Search over pressure for the target change in volume per atom of Ga2S3 (R-3m)

For Ga2S3 (R-3m), we vary the pressure and calculate the change in volume per atom with r2SCAN+D3(BJ) in the unnamed plane-wave code until it meets -5.64 %, within 0.30 %. Our setup supports runs at 1.5, 3, 4.5 and 6 GPa only.

The first run, at 4.5 GPa, gives -7.79 %.

The value lies below the target. A single run gives no direction, so we try 3 GPa next and obtain -5.81 %.

That is within the tolerance, which ends the search after two runs.